Target: a mean nearest-neighbour distance of 2.015 Å, within 0.030 Å, among 9 crystals that contain titanium. Each candidate is calculated separately with r2SCAN in the unnamed code.

The candidates, with their mean atomic mass, which is known already:

| candidate | structure | mean atomic mass (u) |
|---|---|---|
| BaTiAl2O6 | R32 | 33.52 |
| ZrTiN2 | P-6m2 | 41.78 |
| Ba2HfTiO6 | Fm-3m | 59.70 |
| Ca2Ti2SO5 | Fmm2 | 28.79 |
| Ti3NbSi2Ge2 | Pmmm | 54.74 |
| Zr2TiSnO8 | Pmma | 39.75 |
| TiCu2 | Cmcm | 58.32 |
| TiSn3O8 | Immm | 44.33 |
| TiSnO3 | P4mm | 42.91 |

The choice leans on earlier results for crystals that contain titanium, where a higher mean atomic mass has mostly meant a larger mean nearest-neighbour distance.

The first run is for TiSnO3: 1.946 Å. Too low. Going to a higher mean atomic mass, I picked TiSn3O8 (44.33 u), which gives 2.002 Å. This crystal fits the target of 2.015 Å. The search ends here.